At what pressure would the minimum direct gap of LiInO2 (I4_1/amd) reach 2.72 eV, within 0.03 eV? Calculations with PBEsol+D3(BJ) in SIESTA were used to find out. Only a fixed set of settings was available for the simulations: 0, 5, 10 and 20 GPa.

A first calculation at 0 GPa yielded 2.42 eV. An extreme setting opened the search and produced a value below the target. The next step therefore went the only way left, to 5 GPa, where the result was 2.58 eV. Drawing a straight line through the two latest results suggested about 9.4 GPa. The nearest setting, 10 GPa, gave 2.71 eV. This result fell within the tolerance, so no further runs were needed. In all, the search took three runs.